Using PET-MAD-S 1.6 in UPET 0.3.1, we calculate the maximum zone-centre phonon frequency without LO shift of 12 crystals that contain bromine one by one until one comes within 8.00 cm⁻¹ of 147.39 cm⁻¹.

For each candidate, the mean nearest-neighbour distance is already known from earlier calculations:

\begin{tabular}{lrr}
\hline
candidate & structure & mean nearest-neighbour distance (Å) \\
\hline
Tl3Br2Cl & P-6m2 & 3.2895 \\
Y2Br3Cl3 & Pm & 2.7857 \\
Cs2NaBr3 & P-3m1 & 3.3487 \\
SnPbBr2F2 & P4mm & 2.7300 \\
NaBrF2 & R-3m & 2.0225 \\
KAuBr2 & P-3m1 & 3.0061 \\
LiCuIBr & R3m & 2.5361 \\
K2SnI4BrCl & I4mm & 2.9702 \\
KTlBr2 & P-3m1 & 3.3184 \\
CsPbIBr2 & Pmmm & 3.2394 \\
SnBrCl & Cmmm & 2.8820 \\
NaSr2CBr & P4mm & 2.7312 \\
\hline
\end{tabular}

In earlier results for crystals that contain bromine, the crystals with a lower maximum zone-centre phonon frequency without LO shift were mostly the ones with a larger mean nearest-neighbour distance, so we use the mean nearest-neighbour distance to guide the search. We start with Y2Br3Cl3, which gives 254.39 cm⁻¹. That is too high, so we pick a crystal with a larger mean nearest-neighbour distance next: CsPbIBr2, whose mean nearest-neighbour distance is 3.2394 Å. It gives 136.00 cm⁻¹. Too low, so the next candidate should have a smaller mean nearest-neighbour distance. We take KAuBr2 (3.0061 Å) and get 146.72 cm⁻¹. The result falls inside the tolerance, so this crystal is the one we were after.